A wanted density and where to find it among crystals of space group P-3m1

Using MACE-MPA-0 in MACE, we calculate the density of 9 crystals of space group P-3m1 one at a time until we find one that reaches 7.99 g/cm³ within 0.09 g/cm³.

We already know the mean atomic mass of all the candidates, and it is given in the following table.

| candidate | mean atomic mass (u) |
|---|---|
| NaCu4S4 | 45.0 |
| Cd3Se2S | 87.9 |
| Al2GaIn3O9 | 40.8 |
| La2LuAl3O9 | 45.2 |
| CoCu2Ag3Sn6 | 101.8 |
| TiNb2CN2 | 45.6 |
| CoCuSn2 | 90.0 |
| Hf2CrN3 | 75.2 |
| Ag3IBr2 | 101.7 |

Earlier results for crystals of space group P-3m1 show that those with a higher mean atomic mass mostly have a higher density, and this guides our choice among the candidates.

The first candidate is Cd3Se2S, and the calculation gives a density of 6.42 g/cm³.

Since the value is too low, the search turns to a higher mean atomic mass, choosing CoCu2Ag3Sn6 (101.8 u). It gives 7.99 g/cm³.

This crystal thus meets the target of 7.99 g/cm³ within the tolerance, and the search is complete after two runs.